**Exercise: setting the band gap of MgSiN2 (I-42d) by changing the thickness of a film with (110) faces**

We want to know at which thickness of a film with (110) faces the band gap of MgSiN2 (I-42d) comes to 2.00 eV, allowing 0.03 eV either way. PBEsol calculations in VASP will tell us. The available runs cover 4.9, 6.5, 8.2 and 9.8 Å, and no other settings.

The first run, at 6.5 Å, gives 2.36 eV. This value is above the target. With only one point, the direction is not yet clear, so we try 4.9 Å next and get 2.01 eV. We are within the tolerance now, so the search stops here after two runs.